The question is at which biaxial strain in the (001) plane the volume per atom of FeAl2O4 (spinel) reaches 9.70 Å³. A tolerance of 0.01 Å³ is allowed. Calculations with PBEsol in VASP 6.6.1 answer it. Only the following settings can be computed: 0, +0.75, +1.5 and +2.25 %.

First run: at 0 %, the value is 9.59 Å³. The value so far is too low. We know that stretching a crystal usually gives it more volume. The next setting is therefore +0.75 %. It gives 9.64 Å³.

A straight line through the last two runs reaches the target at about +1.65 %. The nearest available setting is +1.5 %. It gives 9.70 Å³. The result is close enough to 9.70 Å³. No further run is needed.